Target: a volume per atom of 28.28 Å³ for ZnTe (zinc blende), to within 0.02 Å³, by varying the strain along [110] under uniaxial stress. Calculations were done with Stillinger-Weber in LAMMPS. Only -2.4, -1.2, 0, +1.2 and +2.4 % can be used as settings for the runs.

At 0 % the result is 28.39 Å³. The value so far is too high. Since stretching a crystal usually gives it more volume, the next run uses -2.4 %, which gives 28.15 Å³.

The last two points, joined by a straight line, meet the target at about -1.1 %. We used -1.2 %, the nearest setting, which gives 28.27 Å³. That is within the tolerance of the target, so the search stops here.